Question: at which biaxial strain in the (0001) plane does the density of Hf3Se2S4 (P-3m1) reach 6.66 g/cm³, within 0.01 g/cm³? Calculations with PBE+D3(BJ) in VASP 6.6.1 answer it. The set of possible settings is fixed. It consists of 0, +0.5, +1 and +1.5 %.

At +0.5 %, the first run gives 6.71 g/cm³. Because stretching a crystal usually lowers its density and the current value is too high, the next setting to try is +1.5 %. This yields 6.61 g/cm³. Draw a straight line through the last two results. It meets the target at roughly +1.00 %. Next run: +1 %, giving 6.66 g/cm³. The result is close enough to the target 6.66 g/cm³. No further run is needed.